Tuning the volume per atom of LuAl3 (Cu3Au type) by biaxial strain in the (001) plane

At which biaxial strain in the (001) plane does the volume per atom of LuAl3 (Cu3Au type) come to 17.917 Å³, within 0.040 Å³? Calculations with r2SCAN, run in VASP 6.6.1, are used to settle this. No runs can be made between the listed settings, which are -1, 0, +1 and +2 %.

Starting at 0 %, the workflow obtains 18.162 Å³.
It is known that stretching a crystal usually gives it more volume. With the value so far too high, the workflow continues on the side this indicates and calculates -1 %, which yields 17.900 Å³.
Since the result falls inside the tolerance, the search is complete after two runs.
Interpolation between the runs gives about -0.94 % as the setting for exactly 17.917 Å³.